**Which pressure gives PaRbF6 (Cmme) the wanted band gap**

For PaRbF6 (Cmme), the pressure is varied until the band gap reaches 4.49 eV, within 0.01 eV. Each value comes from r2SCAN+D3(BJ) in the unnamed code. Only the settings 0, 2.5, 5 and 7.5 GPa are available for runs.

A first run at 0 GPa yields 4.60 eV. 5 GPa is tried next and gives 4.55 eV. It was the only direction left, because the first run used an extreme setting and its value was too high.

The last step went the right way but not far enough, so the next run is at 7.5 GPa. It gives 4.49 eV. That is close enough to the target of 4.49 eV, and no further runs are needed.